Our task is to find the pressure that brings the density of Zr (hcp) to 6.98 g/cm³, within 0.02 g/cm³. Each trial is a calculation with PBEsol, run in Quantum ESPRESSO. The choice is restricted. Runs are possible at 0, 1.5, 3 and 4.5 GPa, and not at values in between.

A first calculation at 0 GPa gives 6.75 g/cm³. Here the result is too low. Since pressure raises the density, we can tell where to look rather than guess. The next run uses 1.5 GPa, and it yields 6.85 g/cm³. From the last two points, a straight line predicts the target at roughly 3.5 GPa. At 3 GPa, the nearest available setting, we get 6.95 g/cm³. Still short of the target, we push on in the same direction. At 4.5 GPa the value is 7.04 g/cm³. The settings 3 GPa and 4.5 GPa are neighbours, and the target of 6.98 g/cm³ lies between their results. Neither result is within the tolerance, though. The closest is 3 GPa, with 6.95 g/cm³. A straight line between the two results reaches the target at about 3.5 GPa.

The runs described so far are gathered below. Each row is one run, listed in the order in which it was made.

| pressure (GPa) | density (g/cm³) |
|---|---|
| 0 | 6.75 |
| 1.5 | 6.85 |
| 3 | 6.95 |
| 4.5 | 7.04 |